Using UPET with PET-MAD-S 1.6, we calculate the elastic constant C13 of 12 crystals of space group P3m1 that contain tin one at a time until one comes within 1.0 GPa of 36.9 GPa. The table below summarizes what earlier calculations give for the volume per atom of each candidate.

| candidate | volume per atom (Å³) |
|---|---|
| SiSnC | 17.3 |
| Si2Ge3Sn | 23.7 |
| Si4GeSnC2 | 16.7 |
| CuPdSnSb | 19.7 |
| AgAuPd2Sn | 19.0 |
| Si4GeSn | 22.8 |
| AuPdSnSb | 21.9 |
| Si3Ge9Sn4 | 25.3 |
| CuAuPdSn2 | 18.9 |
| AgPdSnSb | 22.2 |
| Ge2SnPb3 | 34.1 |
| InAuPdSn | 21.2 |

Looking at earlier results for crystals of space group P3m1 that contain tin, a larger volume per atom usually comes with a lower elastic constant C13. The search makes use of this. Starting with CuAuPdSn2, the calculation gives 63.8 GPa. That is too high, so we turn to a crystal with a larger volume per atom: Si3Ge9Sn4, whose volume per atom is 25.3 Å³. It gives 30.7 GPa. The last two results, joined by a straight line, suggest a volume per atom of about 24.1 Å³. The closest remaining match is Si2Ge3Sn, with 23.7 Å³, giving 35.4 GPa. A linear estimate through the two most recent results gives a volume per atom of about 23.2 Å³. Of the candidates still available, Si4GeSn lies nearest at 22.8 Å³, and its result is 37.6 GPa. So this crystal is the one sought, found in four runs.